This search went through 10 crystals that contain phosphorus to find one with a minimum direct gap of 2.056 eV, within 0.050 eV, with the minimum direct gap obtained for each candidate in turn from G0W0@PBE calculations in VASP. Structural relaxation had been carried out earlier with PBEsol, and the relaxed structures were used as given. Before the search, the mean atomic mass of every candidate was already known. The values are listed here.

| candidate | mean atomic mass (u) |
|---|---|
| TiCdAsP (R3m) | 66.5 |
| CsSbP2O8 (P-3) | 37.1 |
| AlBP2 (R3m) | 24.9 |
| Al3GaAs2P2 (P-4m2) | 45.3 |
| Al3As2P (Cmc2_1) | 43.6 |
| AlGaIn2P4 (Cm) | 56.3 |
| Ga2AsP (R3m) | 61.3 |
| B2SbP (R3m) | 43.6 |
| Ga2InAsP2 (I-4m2) | 65.2 |
| GaInP2 (R3m) | 61.6 |

We used a trend seen in earlier results for crystals that contain phosphorus: a higher mean atomic mass mostly went with a smaller minimum direct gap. The first candidate was Ga2InAsP2, whose minimum direct gap came out at 1.502 eV. With the result too low, we chose Ga2AsP, whose mean atomic mass of 61.3 u was lower. Its calculation gave 1.847 eV. A linear estimate from the last two results placed the target near a mean atomic mass of 58.9 u. The closest remaining candidate was AlGaIn2P4 (56.3 u), which gave 2.022 eV. This was the crystal we had been looking for, and the search ended there.